**Finding the pressure at which MoP (WC type) has the required Fermi velocity**

Calculations with PBEsol in GPAW serve to determine the pressure at which MoP (WC type) reaches a Fermi velocity of 6.33 ×10⁵ m/s, within 0.01 ×10⁵ m/s. The accessible settings are limited to 0, 1.5, 3 and 4.5 GPa, and no intermediate values can be run.

Starting at 0 GPa, the result is 6.20 ×10⁵ m/s. Because the opening run used the extreme setting and fell short of the target, the remaining options all lie on one side of it. Next in line is 1.5 GPa, with a result of 6.26 ×10⁵ m/s. Next, a linear estimate through the last two runs gives about 3.3 GPa, so the run is made at 3 GPa, the nearest available. It gives 6.33 ×10⁵ m/s. After three runs, the search ends at 3 GPa, where the result of 6.33 ×10⁵ m/s meets the target of 6.33 ×10⁵ m/s.